The aim here is to find the strain along [1-100] under uniaxial stress at which BaSi2 (CdI2 type) attains a volume per atom of 24.801 Å³, to within 0.010 Å³. The volume per atom is computed with WC in SIESTA 5.4.2. Calculations are available only at the following settings: -3, -2, -1 and 0 %.

The search opens with a run at -3 %, which gives 24.644 Å³. The current value is too low, and the physics offers a clear guide here: stretching a crystal usually gives it more volume. Following this, the search turns to -2 %, where the value is 24.718 Å³. The last two runs, joined by a straight line, point to roughly -0.9 %. At -1 %, the closest setting available, the value is 24.806 Å³. That result is close enough to the target, so no further runs are needed. In total the search took three runs.

The runs discussed so far are gathered below, arranged in the sequence in which they were performed.

| strain (%) | volume per atom (Å³) |
|---|---|
| -3 | 24.644 |
| -2 | 24.718 |
| -1 | 24.806 |